Search over strain along [100] under uniaxial stress for a target band gap in Mo2TeS3 (Imm2)

The question here is at which strain along [100] under uniaxial stress the band gap of Mo2TeS3 (Imm2) reaches 0.262 eV, within 0.009 eV. We answer it with calculations using LDA in SIESTA. All crystal structures were first relaxed with PBE+D3(BJ), and the calculations were then done on those structures. Results can be looked up for the settings -1.6, -0.8, 0, +0.8 and +1.6 %, but not for any intermediate setting.

Starting at 0 %, we obtain 0.308 eV. Too high. Since one point says nothing about the direction, we make a second run at -0.8 %, which gives 0.257 eV. This meets the target within the tolerance. In total the search took two runs.